## Search for a target Young's modulus among crystals that contain phosphorus

The question was which of 11 crystals that contain phosphorus had a Young's modulus of 229.2 GPa, within 5.0 GPa. I calculated the Young's modulus for one candidate at a time with SevenNet-l3i5 in SevenNet 0.13.0. The table below lists the formation energy of each candidate, taken from earlier calculations.

\begin{tabular}{lrr}
\hline
candidate & structure & formation energy (eV/atom) \\
\hline
Li4VMnCo2P4 & I-42m & -0.67 \\
CdAuP3 & C2/m & -0.10 \\
Ta2AsP & Imm2 & -0.73 \\
AlGa4SbAs3P & Cm & -0.34 \\
In6As4PN & Pmm2 & -0.12 \\
Al5AsP4 & R3m & -0.61 \\
Ca3TiP2C & P-6m2 & -0.48 \\
In6SbAs3P2 & Pm & -0.21 \\
Al2In2Sb3P & Pmm2 & -0.19 \\
Mo3As2P & R32 & -0.36 \\
Rb2Cd8As3P3 & P2/m & -0.22 \\
\hline
\end{tabular}

I relied on a trend seen in earlier results for crystals that contain phosphorus: a higher formation energy mostly came with a lower Young's modulus.

1. The search began with Ca3TiP2C, for which I got 45.5 GPa.
2. The result fell short, so the next pick was Ta2AsP, which has a lower formation energy (-0.73 eV/atom). That gave 228.1 GPa.

The result was within the tolerance, so the search among the crystals ended here after two runs.